**TaVC2 (P-6m2): the strain along [0001] under uniaxial stress required for a prescribed density**

Calculations at the LDA level in VASP were used to locate the strain along [0001] under uniaxial stress at which TaVC2 (P-6m2) attains a density of 10.936 g/cm³, to within 0.006 g/cm³. Runs can be carried out only at -1, 0, +1 and +2 %, with no intermediate settings.

The search starts at -1 % with a result of 10.981 g/cm³. It is known that stretching a crystal usually lowers its density. As the value reached so far is too high, the search moves to the side this points to, where +1 % gives 10.894 g/cm³. A straight line through the last two runs reaches the target at about 0.0 %. The nearest available setting is 0 %, which gives 10.937 g/cm³. This agrees with the target of 10.936 g/cm³ within the tolerance, and the search therefore ends here.

All runs described above are summarised below, listed in the sequence in which they were performed.

```
strain (%)  density (g/cm³)
-1                   10.981
1                    10.894
0                    10.937
```